The search covers 11 crystals of space group P4/mmm and seeks a bulk modulus of 144.8 GPa, within 10.0 GPa. Each step is one PBEsol calculation in VASP.

Known volumes per atom of the candidates, from earlier calculations:

| candidate | volume per atom (Å³) |
|---|---|
| Co2PtSi3 | 11.6 |
| YSc2N3 | 12.3 |
| SrCaPCl | 26.2 |
| Cs2HF | 27.9 |
| MgPbS2 | 22.2 |
| NbMoN2 | 10.2 |
| CuAgBr2 | 20.8 |
| Sr2AlBiO6 | 12.9 |
| AlPb | 24.1 |
| LiAlO2 | 7.5 |
| Co2RuMo | 12.0 |

The choice uses a trend from earlier results for crystals of space group P4/mmm: where the volume per atom is larger, the bulk modulus is mostly lower.

The search starts with Cs2HF, which gives 17.1 GPa. Since the value is too low, the next candidate has a smaller volume per atom: CuAgBr2, with 20.8 Å³. Result: 58.5 GPa. The result is below the target. A smaller volume per atom is needed, so Sr2AlBiO6 (12.9 Å³) comes next and gives 139.4 GPa. The search is over: this is the crystal sought. Total: three runs.